Target density of states near the Fermi level: candidates among crystals of space group R-3m that contain carbon

Among 10 crystals of space group R-3m that contain carbon, we look for a density of states near the Fermi level of 0.30 states/eV per atom within 0.01 states/eV per atom, calculating one candidate after another with optB88-vdW in CP2K.

Known values of the volume per atom, from earlier calculations, are as follows:

| candidate | volume per atom (Å³) |
|---|---|
| TaNbC2 | 11.21 |
| TiMoC2 | 10.24 |
| HfTaC2 | 11.68 |
| ZrHfC2 | 12.84 |
| VMoC2 | 9.75 |
| ZrMoC2 | 11.56 |
| Hf2SiC | 15.64 |
| ZrTaC2 | 11.97 |
| WMoC2 | 10.48 |
| TiTaC2 | 10.65 |

Candidates are chosen using a trend seen in earlier results for crystals of space group R-3m that contain carbon. Those with a larger volume per atom mostly show a lower density of states near the Fermi level.

The calculation for TiMoC2, the first candidate, yields a density of states near the Fermi level of 0.34 states/eV per atom. This is too high, so the next candidate has a larger volume per atom: TiTaC2, with 10.65 Å³. It gives 0.30 states/eV per atom. With this, the crystal that was looked for is found.